The shear modulus is to be 21.4 GPa, within 0.7 GPa, for one of 14 crystals that contain mercury. Candidates are calculated singly with SevenNet-0+D3(BJ), using SevenNet. From earlier calculations, the formation energies of the candidates are as follows.

| candidate | formation energy (eV/atom) |
|---|---|
| Cd2HgF6 (C2/c) | -1.92 |
| Hg3PBrO4 (P2_13) | -1.19 |
| CdHg4S5 (I-4m2) | -0.30 |
| Zn2HgO3 (R3) | -1.03 |
| CdHg5Se3S3 (Pm) | -0.26 |
| MgCdHgO3 (Cm) | -1.33 |
| MgCdHg2Te4 (Pc) | -0.34 |
| Zn2CdHgTe2Se2 (Cmm2) | -0.40 |
| CdHgTeS (P3m1) | -0.28 |
| Zn5HgSe2S4 (Cm) | -0.68 |
| Cd2HgSeS2 (Imm2) | -0.49 |
| Hg4TeSe3 (P3m1) | -0.16 |
| ZnCdHgTe3 (P3m1) | -0.28 |
| Li2HgGeO4 (C222_1) | -1.62 |

We are guided by earlier results for crystals that contain mercury: where the formation energy is higher, the shear modulus is mostly lower.

First, CdHg5Se3S3: 7.4 GPa. Since the value falls short of the target, we choose a lower formation energy: MgCdHgO3 (-1.33 eV/atom), which gives 18.5 GPa. The linear estimate for the formation energy is about -1.61 eV/atom. The nearest candidate left is Li2HgGeO4 (-1.62 eV/atom), giving 21.8 GPa. That is close enough to the target, so this crystal is the answer.